Solution: a crystal among crystals that contain chlorine with a set Debye temperature

The task is to find, among 10 crystals that contain chlorine, one whose Debye temperature is 290.5 K to within 10.0 K. Each candidate is calculated separately with PBEsol in CP2K 2026.2.

We already know the mean atomic mass of each candidate. The values are these:

| candidate | structure | mean atomic mass (u) |
|---|---|---|
| CaCl2 | fluorite | 37.0 |
| KHCl2 | I4/mcm | 27.8 |
| RbAg3Cl4 | Pm-3m | 68.9 |
| Rb3AgCl4 | Pm-3m | 63.3 |
| Sr3PCl3 | Pm-3m | 57.2 |
| Mg3PCl3 | Pm-3m | 30.0 |
| CaPbCl4 | R-3m | 64.8 |
| SnSbClO2 | Cmcm | 61.6 |
| BaCl2 | fluorite | 69.4 |
| Li3Cl2F | I4/mmm | 18.5 |

In crystals that contain chlorine, as earlier results show, the Debye temperature is mostly lower where the mean atomic mass is higher. This points to which candidate to take. The first candidate is CaPbCl4, with a Debye temperature of 198.9 K. To bring the value up, we pick a crystal whose mean atomic mass is lower: Sr3PCl3, at 57.2 u. The result is 290.0 K. This crystal meets the target of 290.5 K within the tolerance, so it is the one we wanted.